For Li2NbBiO6 (Amm2), the strain along [010] under uniaxial stress giving a density of 4.38 g/cm³ within 0.01 g/cm³ is located with PBE calculations in VASP. Calculations can be carried out only at -3, -1.5, 0, +1.5 and +3 %.

Starting at 0 %, the result is 4.45 g/cm³. It is known that stretching a crystal usually lowers its density. With the current value too high, +1.5 % was therefore chosen next, and 4.42 g/cm³ was obtained. A linear estimate from the last two runs puts the target near +3.5 %. At +3 %, the closest setting available, 4.38 g/cm³ is obtained. The target of 4.38 g/cm³ is thus met within the tolerance, and the search is concluded after three runs.